## Screening germanium-doped crystals that contain carbon by substitution energy

PET-MAD-S 1.6 calculations in UPET are run on 11 germanium-doped crystals that contain carbon, one at a time, until one shows a substitution energy of 1.36 eV within 0.20 eV. Earlier calculations give the change in volume per atom of each candidate:

| candidate | crystal structure | defect | change in volume (%) |
|---|---|---|---|
| TaMoCN | R3m | Ge-doped, cell of 28 atoms | 4.7 |
| Ti8C5 | R-3m | Ge-doped, cell of 26 atoms | 4.2 |
| Si4SnC5 | R3m | Ge-doped, cell of 40 atoms | 0.7 |
| TaC | rock salt | Ge-doped, cell of 54 atoms | 2.4 |
| Nb2Si3C5 | P3m1 | Ge-doped, cell of 40 atoms | 2.8 |
| Ti5Al2C3 | R-3m | Ge-doped, cell of 40 atoms | -0.5 |
| Hf4CN3 | Pm-3m | Ge-doped, cell of 32 atoms | 4.1 |
| Ti2CN | P4/mmm | Ge-doped, cell of 32 atoms | 3.8 |
| V2GaC | P6_3/mmc | Ge-doped, cell of 32 atoms | 0.0 |
| VGaC2 | P3m1 | Ge-doped, cell of 32 atoms | -0.4 |
| YC2 | I4/mmm | Ge-doped, cell of 24 atoms | 3.2 |

Earlier results for germanium-doped crystals that contain carbon show that those with a larger change in volume per atom mostly have a higher substitution energy. This guides the choice.

The search starts with Ge-doped TaC, which yields 3.43 eV. The value is too high. Moving to a smaller change in volume per atom, we take Ge-doped V2GaC, whose change in volume per atom is 0.0 %, and obtain 0.16 eV. The last two results, joined by a straight line, point to a change in volume per atom of roughly 0.9 %. Among those left, Ge-doped Si4SnC5 is closest at 0.7 %, and its result is 1.27 eV. This is the crystal the search was looking for. It took three runs.